### Finding the share of Ga replaced by Al that gives GaSb (zinc blende) a set volume per atom

The share of Ga replaced by Al is sought at which the volume per atom of GaSb (zinc blende) comes to 30.253 Å³ (tolerance 0.010 Å³). Method: PBE in VASP. Runs are possible only at 0, 25, 50, 75 and 100 %.

The run at 0 % comes out at 30.046 Å³. Since the first run, at an end setting, already gave a value that is too low, only one side is left. Next: 50 %, giving 30.124 Å³. Not far enough yet. Further on, at 75 %, the result is 30.195 Å³. The last two runs, joined by a straight line, point to about 95 %. At 100 %, the closest available, the result is 30.257 Å³. This is within the tolerance of the target, so the search ends.

The runs are listed below in the order in which they were made.

```
share replaced (%)  volume per atom (Å³)
0                                 30.046
50                                30.124
75                                30.195
100                               30.257
```